This entry determines the pressure at which the lattice parameter c of Rb6BiAs (P4/mmm) reaches 8.24 Å, within 0.04 Å, using PBE calculations in Quantum ESPRESSO 7.5. The data cover the settings 0, 1.5, 3, 4.5 and 6 GPa and no others.

A first calculation at 0 GPa returns 8.95 Å.
Given that pressure usually shortens the lattice parameters, and that the present result is too high, the search continues with 1.5 GPa. The value there is 8.63 Å.
A straight line through the last two runs reaches the target at about 3.3 GPa. The nearest available setting is 3 GPa, which gives 8.41 Å.
On a straight line through the previous two results the target falls at about 4.2 GPa. Running at 4.5 GPa, the nearest setting, gives 8.25 Å.
That result meets the target of 8.24 Å within the tolerance, so no further runs are needed.